This entry tracks a search for the strain along [001] under uniaxial stress that brings the volume per atom of MgPbP2 (I-42d) to 26.41 Å³, within 0.01 Å³, using r2SCAN calculations in VASP. Bear in mind that we can only look at 0, +0.8, +1.6 and +2.4 %, since those are the settings for which runs can be done here.

At +1.6 %, the starting point, the result is 26.52 Å³. The value so far is too high. Since stretching a crystal usually gives it more volume, the next setting to try is 0 %, which gives 26.41 Å³. That meets the target within the tolerance, which ends the search after two runs.